### Screening films that contain gallium for a target band gap

The question is which of 14 films that contain gallium has a band gap of 2.14 eV, within 0.08 eV. The band gap is calculated with PBEsol in Quantum ESPRESSO, one candidate after the other. Below is the mean nearest-neighbour distance for each candidate. These values come from earlier calculations.

```
candidate         crystal structure                     film  mean nearest-neighbour distance (Å)
Li2GaPd(110)                  F-43m                    8.5 Å                                 2.53
Sc2AlGaN4(110)               P4/mmm                    8.7 Å                                 2.07
AlGa2N3(010)                   Imm2                    9.5 Å                                 1.88
Ga3As2P(10-10)               P6_3mc                    3.4 Å                                 2.35
ScGa2InO6(10-10)              P-3m1                    8.6 Å                                 1.95
Ga3InP4(010)                     Cm                    3.9 Å                                 2.31
GaBN2(11-20)                    R3m                    8.6 Å                                 1.61
Ga5As3P2(100)                  Imm2                    5.9 Å                                 2.38
ScGaN2(100)                  Pmn2_1                    6.7 Å                                 1.92
GaN(110)                          –  11 Å, Ga at the surface                                 1.91
Sc5GaN6(010)                   C2/m                    9.4 Å                                 2.07
GaInCu2O4(10-10)              P-3m1                   13.6 Å                                 1.89
Al2GaP2N(11-20)                P3m1                    5.5 Å                                 2.10
GaInBiSb(11-20)                 R3m                    9.1 Å                                 2.73
```

In earlier results for films that contain gallium, the mean nearest-neighbour distance and the band gap mostly move in opposite directions. A larger mean nearest-neighbour distance points to a smaller band gap. This guides the search.

The first candidate is Al2GaP2N(11-20). Its band gap comes out as 0.63 eV.

This is too low. So a crystal with a smaller mean nearest-neighbour distance is next: GaBN2(11-20), with 1.61 Å. It gives 2.12 eV.

This crystal is the match. The search took two runs.